## Which biaxial strain in the (0001) plane gives AlGa5P6 (P3m1) the wanted minimum direct gap?

The aim is a minimum direct gap of 1.528 eV for AlGa5P6 (P3m1), within 0.020 eV, by changing the biaxial strain in the (0001) plane. Each setting was calculated with PBE, using ABINIT. Since the calculations can only be done at -1, -0.5, 0, +0.5 and +1 %, the question really comes down to which of these settings gets closest.

A first run at 0 % gives 1.363 eV.

That lies below the target, and from one run there is no way to know the right direction. So I checked −0.5 %, and it gives 1.443 eV.

Drawing a straight line through the last two results puts the target at roughly −1.03 %. The closest setting I could use is −1 %, and it gives 1.521 eV.

This is close enough to the target of 1.528 eV, and the search ends after three runs.